TaNbN2 (P-6m2): finding the biaxial strain in the (0001) plane that gives the wanted mean nearest-neighbour distance

The task: find the biaxial strain in the (0001) plane at which TaNbN2 (P-6m2) has a mean nearest-neighbour distance of 2.1971 Å, within 0.0020 Å. We use PBE in Quantum ESPRESSO 7.5 for each run. The calculations can be done at -2, -1, 0, +1 and +2 %. No other settings are available.

At 0 %, the first run gives 2.2131 Å. The last value was too high. Since stretching a crystal usually moves its atoms apart, the right move is toward -1 %. The result there is 2.2048 Å. The linear estimate from the last two runs is about -1.9 %. The nearest setting is -2 %. There we get 2.1968 Å. The search ends here, after three runs, since this result meets the target within the tolerance.